# Finding the pressure that gives Ag (fcc) the wanted Debye temperature

I want to find the pressure at which Ag (fcc) has a Debye temperature of 272.43 K, to within 2.00 K. The runs use PBEsol in Quantum ESPRESSO 7.5. The setup allows runs at 0, 3, 6 and 9 GPa, with no settings in between or beyond these.

The first run, at 0 GPa, gives 240.07 K. Only one direction is open now. The first run used the setting at the edge of the range and fell short, so the next run uses 6 GPa. Its result is 263.62 K. From the last two runs, a linear estimate gives 8.2 GPa. The closest setting available is 9 GPa, and it gives 273.80 K. The target of 272.43 K is now met within the tolerance, so the search ends after three runs.